**Finding the thickness of a film with (010) faces that gives MgZn2O3 (Imm2) a specified mean nearest-neighbour distance**

At which thickness of a film with (010) faces does the mean nearest-neighbour distance of MgZn2O3 (Imm2) come to 1.9652 Å, within 0.0030 Å? Calculations with SevenNet-0, carried out in SevenNet 0.13.0, are used to answer this. The settings for which runs can be made are limited to 4.8, 9.7, 14.5 and 19.4 Å. Values between or beyond these cannot be calculated.

The initial calculation at 9.7 Å yields 1.9520 Å.

The value is too low, but the direction in which to move is not yet known. A second run is therefore made at 19.4 Å, giving 1.9738 Å.

The target falls between the values obtained at 9.7 Å and at 19.4 Å. A run at 14.5 Å, between these settings, gives 1.9666 Å.

This meets the target: at 14.5 Å, the result is 1.9666 Å, after three runs in total.